At which strain along [1-100] under uniaxial stress does the uniaxial stress of BN (P6_3/mmc) reach -11.774 GPa, within 2.000 GPa? We answer this with rev-vdW-DF2 calculations in Quantum ESPRESSO 7.5. Keep in mind that runs are possible only at -3, -1.5, +1.5 and +3 %.

The first run, at +1.5 %, gives 12.163 GPa. The value so far is too high. Since more stretching needs more tensile stress, the next run uses -3 %, which gives -26.128 GPa. From the last two runs, a straight line suggests -1.3 %. We take the nearest available setting, -1.5 %, and obtain -12.783 GPa. Since this lies within the tolerance, we stop here.